### Finding the biaxial strain in the (0001) plane that gives NiSb (NiAs type) a target Fermi velocity

Calculations with PBE, done in VASP 6.6.1, are used to find the biaxial strain in the (0001) plane at which the Fermi velocity of NiSb (NiAs type) comes to 5.918 ×10⁵ m/s, within a tolerance of 0.040 ×10⁵ m/s. For reference, the available settings are -1.5, -0.75, 0, +0.75 and +1.5 %, and no others.

The search starts at 0 %, with a result of 6.298 ×10⁵ m/s.

Since the result is too high and the direction is not yet known, the next run is at -1.5 %. It yields 6.664 ×10⁵ m/s.

A straight line through the last two runs reaches the target at about +1.56 %. The nearest available setting is +1.5 %, which gives 5.903 ×10⁵ m/s.

With this, the target of 5.918 ×10⁵ m/s is reached within the tolerance, and no further runs are needed.

All runs described so far appear in the following table, in the order they were carried out.

| strain (%) | mean Fermi velocity (×10⁵ m/s) |
|---|---|
| 0 | 6.298 |
| -1.5 | 6.664 |
| 1.5 | 5.903 |